Among 11 crystals of four elements, the aim is to find a crystal with a minimum direct gap of 6.8 eV, within 0.1 eV. Each candidate is calculated in turn, using PW91 in PySCF 2.15.1. The geometries entering the workflow had already been relaxed using PBEsol, not the method of the property calculations.

The mean atomic mass of every candidate is already known and is listed in the table below.

```json
[
  {"candidate": "Ba2ZrTiO6", "structure": "Fm-3m", "mean atomic mass (u)": 51.0},
  {"candidate": "TiSnPb2O6", "structure": "P4/mmm", "mean atomic mass (u)": 67.7},
  {"candidate": "ZnCdSi2O6", "structure": "R3", "mean atomic mass (u)": 33.0},
  {"candidate": "Ba2ZrTiO6", "structure": "Pmm2", "mean atomic mass (u)": 51.0},
  {"candidate": "BaSrTi2O6", "structure": "P4mm", "mean atomic mass (u)": 41.7},
  {"candidate": "SrTi2PbO6", "structure": "P4mm", "mean atomic mass (u)": 48.7},
  {"candidate": "CsKH2F4", "structure": "I422", "mean atomic mass (u)": 31.3},
  {"candidate": "BaHfAl2O6", "structure": "R32", "mean atomic mass (u)": 46.6},
  {"candidate": "ZrTiPb2O6", "structure": "R3m", "mean atomic mass (u)": 64.9},
  {"candidate": "ZrTi2Pb3O9", "structure": "P4/mmm", "mean atomic mass (u)": 63.5},
  {"candidate": "HfTi2Pb3O9", "structure": "P4/mmm", "mean atomic mass (u)": 69.3}
]
```

Earlier results for crystals of four elements indicate that a higher mean atomic mass mostly goes with a smaller minimum direct gap, and the workflow uses this to choose among the candidates.

Starting the search, Ba2ZrTiO6 (Fm-3m) is calculated first and gives 2.3 eV. The result falls short of the target, so the search moves to CsKH2F4, whose mean atomic mass of 31.3 u is lower. It gives 6.8 eV. The result matches the target of 6.8 eV within the tolerance, so the search stops with this crystal.